**Matching a target elastic constant C33 within a set of crystals that contain carbon**

The task is to identify which of 12 crystals that contain carbon has an elastic constant C33 of 372 GPa, within 20 GPa. The elastic constant C33 is calculated with PBEsol in Quantum ESPRESSO 7.5, one candidate at a time. Earlier calculations provide the volume per atom for every candidate, as given in the following table.

| candidate | structure | volume per atom (Å³) |
|---|---|---|
| WSi2C3 | I-4m2 | 11.217 |
| ZrTaC2 | R-3m | 11.735 |
| BaAl2C2 | P-3m1 | 15.053 |
| TiNbC | R3m | 13.322 |
| Zr2HfCN2 | P-3m1 | 11.994 |
| LaC2 | I4/mmm | 16.472 |
| LaB2C2 | P4/mbm | 11.328 |
| B4C3 | R-3m | 6.274 |
| Sc2C | CdI2 type | 17.541 |
| Zr2PC | P4/mmm | 15.418 |
| CaP2C | R-3m | 26.186 |
| RbC8 | P6/mmm | 13.168 |

Earlier results for crystals that contain carbon show that those with a larger volume per atom mostly have a lower elastic constant C33. This guides the choice of candidates.

For RbC8, the first candidate, the elastic constant C33 comes out as 44 GPa. This is too low, so a crystal with a smaller volume per atom is taken next. The choice is B4C3, with a volume per atom of 6.274 Å³, and it gives 660 GPa. Drawing a straight line through the two most recent results, one expects the target at a volume per atom of roughly 9.497 Å³. Among those left, WSi2C3 (11.217 Å³) is nearest, and its result is 382 GPa. It is thus the crystal that was sought, and the search ends here.